Setting the pressure to hit a target mean nearest-neighbour distance for SF6 (Im-3m)

The question was which pressure brings the mean nearest-neighbour distance of SF6 (Im-3m) to 1.587 Å, give or take 0.001 Å. I answered it with rev-vdW-DF2 runs in Quantum ESPRESSO. The calculations can only be done at 0, 2, 4, 6 and 8 GPa, so those are the values to pick from.

At 6 GPa, the result was 1.578 Å.

We are too low at this point. It is known that pressure usually brings the atoms closer together. That points to 4 GPa, which gives 1.582 Å.

A linear estimate from the last two runs puts the target near 1.5 GPa. I used 2 GPa, the closest setting available. The result was 1.587 Å.

This lies within the tolerance of the target. The search took three runs.

For reference, this is the full list of runs in the order they were done.

```
pressure (GPa)  mean nearest-neighbour distance (Å)
6                                             1.578
4                                             1.582
2                                             1.587
```